The task is to find, among 12 crystals of three elements, one whose mean nearest-neighbour distance is 2.95 Å to within 0.03 Å. Each candidate is calculated separately with r2SCAN in VASP 6.6.1. The mean atomic mass of every candidate is already known and is listed below.

| candidate | structure | mean atomic mass (u) |
|---|---|---|
| TiWSi2 | Pmn2_1 | 72 |
| Cr3GaO | Pm-3m | 48 |
| Rb2SiF6 | Fm-3m | 35 |
| PbTiO3 | R3m | 61 |
| Ta2NbAl6 | C222 | 69 |
| Sr2SnO4 | Cmce | 51 |
| TaSiC2 | P6_3mc | 58 |
| Ga5InN6 | R3 | 46 |
| Al2NiCu | P4/mmm | 44 |
| YSc3Sb4 | R-3m | 89 |
| ZnPbP2 | P-4m2 | 84 |
| SrLaGa8 | C2/m | 78 |

Among crystals of three elements, a higher mean atomic mass mostly goes with a larger mean nearest-neighbour distance, according to earlier results. We use this to choose the next candidate.

We begin with Cr3GaO. Its mean nearest-neighbour distance comes out as 2.06 Å. Too low. A higher mean atomic mass should help, so the next candidate is YSc3Sb4, with a mean atomic mass of 89 u. It gives 2.97 Å. No further crystals need to be checked, since this one is within the tolerance of the target.